### Memo: pressure needed to reach a target lattice parameter a for Ta (bcc)

To find the pressure that brings the lattice parameter a of Ta (bcc) to 3.2747 Å (within 0.0010 Å), a series of PBEsol calculations was run in SIESTA 5.4.2. Only the following settings can be checked: 0, 1.5, 3 and 4.5 GPa.

At 0 GPa, the starting point, the result is 3.2833 Å. The value so far is too high. Since pressure usually shortens the lattice parameters, the next run moves to 1.5 GPa, which gives 3.2753 Å. This lies within tolerance of the target of 3.2747 Å, and the search ends after two runs.